Among 13 films with (10-10) faces, the aim is to find one whose surface energy equals 0.612 J/m² to within 0.060 J/m². Candidates are calculated one after another with PET-OMat-S+D3(BJ) in UPET. The table below lists the mean nearest-neighbour distance of every candidate, taken from earlier calculations.

| candidate | crystal structure | film | mean nearest-neighbour distance (Å) |
|---|---|---|---|
| LiMgP(10-10) | P-62m | 22.7 Å | 2.50 |
| MgCd2Se3(10-10) | P6_3mc | 11.3 Å | 2.58 |
| CdHgS2(10-10) | P6_3mc | 10.8 Å | 2.48 |
| Mg2Zn3SnSe3S3(10-10) | P31m | 18.1 Å | 2.42 |
| CdTe(10-10) | wurtzite | 4.0 Å | 2.78 |
| AlAs(10-10) | wurtzite | 10.4 Å | 2.42 |
| NbGaC2(10-10) | P6_3mc | 5.9 Å | 1.95 |
| ZnO(10-10) | wurtzite | 11.2 Å | 1.94 |
| Mg3Se2S(10-10) | P-3m1 | 13.1 Å | 2.53 |
| Cd6Te5Se(10-10) | P31m | 6.9 Å | 2.75 |
| Ga3As2P(10-10) | P6_3mc | 3.4 Å | 2.37 |
| BaNaBi(10-10) | P-62m | 22.3 Å | 3.36 |
| AlN(10-10) | P6_3/mmc | 8.6 Å | 1.89 |

Within films with (10-10) faces, earlier results link a larger mean nearest-neighbour distance to a smaller value of surface energy in most cases. The candidates are chosen accordingly.

The calculation for Cd6Te5Se(10-10), taken first, yields 0.347 J/m².

To raise the value, the next candidate is MgCd2Se3(10-10), with a smaller mean nearest-neighbour distance of 2.58 Å. Its result is 0.458 J/m².

A straight line through the previous two results reaches the target at a mean nearest-neighbour distance of about 2.34 Å. Calculating Ga3As2P(10-10), the closest remaining candidate at 2.37 Å, gives 0.640 J/m².

The crystal therefore meets the requirement, and no further candidate is examined.